Target: a band gap of 4.472 eV ± 0.010 eV for HfO2 (P4_2/nmc). Parameter varied: strain along [001] under uniaxial stress. Method: PBEsol, GPAW 26.7.0. The protocol allows calculations at -2, -1, 0, +1 and +2 % and at no intermediate or further settings.

First setting: 0 %. Result: 4.506 eV. The result lies above the target. A single run cannot indicate the direction of change, so a second is made at +1 %, returning 4.538 eV. Estimate (straight line through the last two runs): about −1.1 %. Next run at −1 %, nearest available. Result: 4.468 eV. This meets the target of 4.472 eV within the tolerance, and the search stops here.